Target band gap among crystals that contain germanium

Which of 10 crystals that contain germanium has a band gap of 1.68 eV, within 0.10 eV? Candidates are calculated one at a time with PBEsol+D3 in SIESTA. Before these calculations, each structure was relaxed with PBEsol. The mean atomic mass of each candidate is already known:

```
candidate         mean atomic mass (u)
ZnGeO3 (R3c)                     37.20
GeO2 (P1)                        34.88
GeSiC2 (R3m)                     31.18
ZnGeN2 (Pna2_1)                  41.51
Si2GeSnC4 (Pm)                   36.94
Si2GeSnO8 (P3)                   31.29
SiGe5N8 (R-3m)                   35.95
Mg4SiGeO8 (P3m1)                 23.28
SiGe2SnO8 (Immm)                 35.00
Ge5PbC6 (P3m1)                   53.53
```

Among crystals that contain germanium, earlier results show that a higher mean atomic mass mostly goes with a smaller band gap. This guides the choice of candidates. Starting with SiGe5N8, the result is 2.07 eV. To lower the result, ZnGeO3 is tried, with a higher mean atomic mass of 37.20 u. It gives 1.65 eV. This crystal is the match, found after two runs.